We look for the share of Ga replaced by Cd that gives Al2Ga4AsP5 (Pmm2) a maximum gap near the Fermi level of 1.338 eV, to within 0.020 eV, using PBEsol in the unnamed plane-wave code. We can run the calculations only at 0, 6.25, 12.5 and 25 %.

First run at 6.25 %: 1.219 eV. That is too low, and one run does not show which way to go. A second run at 25 % gives 0.988 eV. We reverse direction and run at 0 %, since the last step goes the wrong way. Result: 1.331 eV. The result falls within the tolerance, and the search ends.